Screening crystals of three elements by longitudinal speed of sound

Which of 12 crystals of three elements has a longitudinal speed of sound of 4.5 km/s, within 0.1 km/s? To find out, I calculated the longitudinal speed of sound of the candidates one at a time with MACE-MPA-0 in MACE.

Earlier calculations provide the mean nearest-neighbour distance for all of the candidates, which I list here.

| candidate | structure | mean nearest-neighbour distance (Å) |
|---|---|---|
| SrCdO2 | P4/mmm | 2.49 |
| Ni3PtSi8 | R-3m | 2.36 |
| Ni3Sn2Bi2 | Cm | 2.67 |
| ZnAl6In3 | P1 | 2.77 |
| Ti6GaPb | Pm-3 | 2.62 |
| TaVN2 | Pmm2 | 2.14 |
| Mg3Sb2P4 | P-43m | 2.65 |
| TiSi3C4 | P-4m2 | 1.92 |
| Zr3Hf2N5 | I4/mmm | 2.27 |
| Co4SiGe3 | R3 | 2.35 |
| MgZn4O5 | R-3m | 2.16 |
| Be3PbO4 | P-62c | 1.73 |

For crystals of three elements, earlier results indicate that the longitudinal speed of sound is mostly lower where the mean nearest-neighbour distance is larger. The choice of candidates followed this.

The search began with Ni3PtSi8, which gave 5.9 km/s. Since this exceeds the target, I turned to a crystal with a larger mean nearest-neighbour distance, namely Mg3Sb2P4 (2.65 Å), and obtained 4.6 km/s. This is the crystal I was looking for, so the search ends here.